Aim: find which of 12 crystals of space group P2_1/m has a minimum optical phonon frequency of 60.0 cm⁻¹, within 4.0 cm⁻¹. The minimum optical phonon frequency is calculated with PET-OMat-S in UPET, one candidate at a time.

The candidates and their bulk modulus, as known from earlier calculations, are as follows.

```
candidate,bulk modulus (GPa)
ZrHfTaN3,267
Ni4SiGe3,139
PdPtGe2,132
PtIrSiGe,177
Si2PbN4,157
MoSiGe,164
TiNbCo2Si2,190
CdSn2Te2Se,35
Ag3PbP7,42
AlCo2Ni,160
TiTaCo2Si2,197
TiVCo2Si2,188
```

Among crystals of space group P2_1/m, a higher bulk modulus mostly goes with a higher minimum optical phonon frequency, according to earlier results. We use this to choose the next candidate.

The first candidate, TiNbCo2Si2, gives 134.7 cm⁻¹.

The last result is too high, so the search moves to a lower bulk modulus. Ag3PbP7 (42 GPa) gives 35.3 cm⁻¹.

Too low. So the next candidate has a higher bulk modulus. This is PdPtGe2, at 132 GPa. Result: 60.2 cm⁻¹.

PdPtGe2 gives 60.2 cm⁻¹. This meets the target of 60.0 cm⁻¹, after three runs.